I want to find, among 11 crystals that contain lithium, one with a formation energy of -1.356 eV/atom, within 0.070 eV/atom. I compute the candidates one after another with PBE in VASP. For each candidate the volume per atom is available from earlier calculations and is listed here.

```
candidate           structure  volume per atom (Å³)
Li2Pd3SN8                R-3m                 10.83
CaLiCu4                  Cmmm                 16.11
Li8H6BrClO6                Pm                 11.92
KLiO                 P6_3/mmc                 14.30
Li4CuAgP2                 R3m                 13.29
Li2Sc2Sn               P4/mbm                 20.20
LiZnP2HO7                 P-1                 10.70
LiPbI3       cubic perovskite                 51.08
Li5As                     R32                 16.17
NaLiCO3                  C2/m                 11.46
LiGeBO4                   I-4                 10.34
```

In earlier results for crystals that contain lithium, the ones with a larger volume per atom have mostly shown a higher formation energy. This guides which candidate I try next.

1. For the first candidate, CaLiCu4, the result is -0.118 eV/atom.
2. Too high. The next candidate has a smaller volume per atom: LiZnP2HO7 (10.70 Å³). The result is -1.985 eV/atom.
3. The linear estimate points to a volume per atom of about 12.52 Å³. I take Li8H6BrClO6, whose volume per atom of 11.92 Å³ is nearest among the remaining ones, and get -1.622 eV/atom.
4. With the result below the target, I go to a larger volume per atom and calculate KLiO (14.30 Å³). It gives -1.359 eV/atom.

This is the crystal sought. The search is complete.